**Finding the strain along [100] under uniaxial stress that gives MgCuPCl (Pmm2) a chosen Fermi velocity**

For MgCuPCl (Pmm2) we are looking for the strain along [100] under uniaxial stress that gives a Fermi velocity of 4.63 ×10⁵ m/s, with a tolerance of 0.01 ×10⁵ m/s. The calculations use PW91 in SIESTA 5.4.2. The settings we can run are -1.5, -0.75, 0, +0.75 and +1.5 %, and those are the only ones available to us.

We begin at −0.75 %, which gives 4.68 ×10⁵ m/s. That is too high, and from one run we can't tell which way to go. So we try −1.5 % as well, which gives 4.72 ×10⁵ m/s. From the last two runs, a linear estimate says about +0.19 %. We go to 0 %, as close as we can get, and the result is 4.63 ×10⁵ m/s. Close enough, so no further runs are needed.